Using RPBE+D3 in VASP, we calculated the volume per atom for one candidate at a time in order to find which of 9 crystals of two elements reaches 19.45 Å³ within 1.00 Å³.

The candidates and their known mean atomic masses are listed in the table below.

| candidate | mean atomic mass (u) |
|---|---|
| CsI (rock salt) | 129.9 |
| KBr (rock salt) | 59.5 |
| TlBi2 (P6/mmm) | 207.4 |
| Cu2O (Pn-3m) | 47.7 |
| KI (rock salt) | 83.0 |
| Nb2N (P-3m1) | 66.6 |
| PtS2 (CdI2 type) | 86.4 |
| NiO (rock salt) | 37.3 |
| MoTe2 (P6_3/mmc) | 117.0 |

Among crystals of two elements, earlier results show that a higher mean atomic mass generally goes with a larger volume per atom. This trend guided the choice of candidates.

1. The first candidate, KI, gave a volume per atom of 48.33 Å³.
2. The result lies above the target. The next candidate, NiO, has a lower mean atomic mass (37.3 u) and gave 9.51 Å³.
3. A linear estimate based on the two latest results puts the target near a mean atomic mass of 49.0 u. The nearest remaining candidate is Cu2O, with 47.7 u, which yielded 13.56 Å³.
4. Fitting a straight line to the last two results suggests a mean atomic mass of roughly 62.8 u. KBr, at 59.5 u, is the closest of the candidates left and gave 39.62 Å³.

On the basis of the results obtained so far and the rule that guided the search, the sought crystal should have a mean atomic mass between 47.7 u and 59.5 u. None of the untried candidates falls within this range. The closest value found was that of Cu2O, at 13.56 Å³.